Using UPET 0.3.1 with PET-MAD-S 1.6, several runs were made to find the share of Br replaced by Cl at which K2PdBr4 (P4/mmm) has a mean nearest-neighbour distance of 2.6015 Å, allowing a difference of 0.0070 Å. Only a fixed set of settings is available for the runs, namely 0, 25, 75 and 100 %.

Starting at 0 %, the calculated value is 2.7289 Å. Since the first result was too high and it came from the setting at the very end of the range, the search had to move in the only direction left. This led to 75 %, which gave 2.6002 Å. This result is close enough to the target of 2.6015 Å, and the search stops after two runs. If the runs are interpolated, the setting for exactly 2.6015 Å comes out as about 74.2 %.